The question here is which of 12 crystals of space group R3m has a mean nearest-neighbour distance of 2.408 Å, within 0.020 Å. The mean nearest-neighbour distance is calculated for one candidate at a time with GFN1-xTB in tblite. Already known for all candidates, the mean atomic mass is collected in the table below.

| candidate | mean atomic mass (u) |
|---|---|
| Si6PbC7 | 32.84 |
| Al4As2PN | 37.84 |
| Si4GeSn2 | 60.34 |
| Al3Ga2SbAs4 | 64.18 |
| Ga4As2PN | 59.21 |
| NbMoS4 | 52.85 |
| Al4SbP3 | 40.33 |
| Si7Ge3Sn4 | 63.52 |
| B4As2PN | 29.76 |
| Al2Ga5As6P | 63.08 |
| Al5As2P2N | 36.07 |
| Al5In2P7 | 41.53 |

For crystals of space group R3m, earlier results indicate that a higher mean atomic mass usually comes with a larger mean nearest-neighbour distance. The search uses this as a guide.

First, Al4As2PN is calculated, giving a mean nearest-neighbour distance of 2.237 Å.

Since the value is too low, a crystal with a higher mean atomic mass is chosen next. This is NbMoS4, with 52.85 u, and it gives 2.447 Å.

To bring the value down, the next candidate is Al5In2P7, whose mean atomic mass is lower at 41.53 u. The result is 2.419 Å.

Here the tolerance is met, and this crystal is the one that was looked for.